For Zr2InS3 (P-3m1), I look for the pressure at which the lattice parameter a comes to 3.6675 Å, within 0.0010 Å, using PBE in VASP. I can run the calculations at 0, 0.5, 1 and 1.5 GPa and at no other settings.

My first run is at 1.5 GPa. It gives 3.6548 Å. At this point the result is too low, and pressure usually shortens the lattice parameters. That points to 0.5 GPa, and the run there gives 3.6675 Å. It falls within the tolerance, which ends the search after two runs.